This section finds the biaxial strain in the (0001) plane that gives Hf3Ge3N8 (P-6) an in-plane stress of −4.089 GPa. The tolerance is 0.500 GPa. PBEsol calculations in Quantum ESPRESSO are used. Calculations can be done at -2, -1, +1 and +2 % only.

At −1 %, the first run gives −2.403 GPa.

The current result is too high. It is known that more stretching needs more tensile stress. This points to −2 %, which gives −4.415 GPa.

This meets the target. At −2 % the value is −4.415 GPa. The search took two runs.

For exactly −4.089 GPa, interpolation between runs gives a setting of about −1.84 %.